At which strain along [11-20] under uniaxial stress does the transverse strain of GeBi2Sb2Te7 (P-3m1) reach -0.965 %, within 0.100 %? This is answered here by calculations with rev-vdW-DF2 in Quantum ESPRESSO. For reference, the available settings are -3, -1.5, +1.5 and +3 %, and no others.

The search starts at -1.5 %, with a result of 0.463 %. It is known that a crystal that is stretched in one direction usually shrinks across it. With the current value too high, the next setting to try is +1.5 %, which yields -0.503 %. A straight line through the last two runs reaches the target at about +2.9 %. The nearest available setting is +3 %, which gives -0.965 %. This lies within the tolerance, so the search ends after three runs.

For reference, the runs above are collected below in the order they were made.

\begin{tabular}{lr}
\hline
strain (\%) & transverse strain (\%) \\
\hline
-1.5 & 0.463 \\
1.5 & -0.503 \\
3 & -0.965 \\
\hline
\end{tabular}